## Tuning the density of SiSe2 (Ibam) by varying the share of Se replaced by S

Goal: the share of Se replaced by S at which SiSe2 (Ibam) has a density of 3.312 g/cm³, within 0.080 g/cm³. Calculations with PET-MAD-S 1.6+D3(BJ) in UPET. Settings other than 0, 25, 50, 75 and 100 % cannot be run.

Start at 100 %, giving 2.071 g/cm³. With the first run at an end of the range and its value too low, only one direction is left. Running 75 % gives 2.508 g/cm³. By a linear estimate the target lies at about 29 %. Next run at 25 %, the nearest setting: 3.300 g/cm³. This lies within tolerance. No further runs are needed.